Here the candidates are 12 calcium vacancies, and the target is a defect formation energy of 4.987 eV within 0.200 eV. We compute it with PET-OMAD-S in UPET 0.3.1 for one crystal at a time.

The outward shift of the neighbours of every candidate is already known from previous calculations. The values are collected here:

```
candidate    crystal structure                                                                   defect  mean outward shift of neighbours (Å)
CaAl2Si2                 P-3m1     Ca vacancy, +1% biaxial strain in the (0001) plane, cell of 29 atoms                                 -0.07
CaZn2Sb2                 P-3m1                                             Ca vacancy, cell of 29 atoms                                 -0.10
CaRh2B2                   Fddd                                             Ca vacancy, cell of 29 atoms                                  0.01
CaZn2P2                   C2/m  Ca vacancy, +1.5% biaxial strain in the (10-10) plane, cell of 29 atoms                                  0.01
CaSi2                     R-3m                                             Ca vacancy, cell of 23 atoms                                 -0.02
CaPd2P2                 I4/mmm                                             Ca vacancy, cell of 24 atoms                                  0.00
Ca2CuBr2O2                   –                                      Ca vacancy, sheet, cell of 27 atoms                                  0.19
CaCuP                 P6_3/mmc                                             Ca vacancy, cell of 23 atoms                                 -0.02
Ca3Ag3SbAs2              P-62m                                             Ca vacancy, cell of 26 atoms                                 -0.03
CaMg2                 P6_3/mmc                                             Ca vacancy, cell of 35 atoms                                  0.00
CaYPS                     Pmmm    Ca vacancy, −1.6% biaxial strain in the (100) plane, cell of 31 atoms                                  0.02
CaIr2              cubic Laves                                             Ca vacancy, cell of 23 atoms                                 -0.05
```

In earlier work on calcium vacancies, crystals with a larger outward shift of the neighbours mostly had a higher defect formation energy. We rely on this trend, within calcium vacancies, to pick the next candidate.

The first calculation, for the Ca vacancy in CaIr2, gives 3.854 eV. With the value too low, the next choice is the Ca vacancy in CaZn2P2, which has a larger outward shift of the neighbours of 0.01 Å and gives 4.419 eV. As the value falls short of the target, the next candidate is chosen with a larger outward shift of the neighbours. This is the Ca vacancy in CaYPS (0.02 Å), which yields 4.996 eV. That makes it the crystal we set out to find.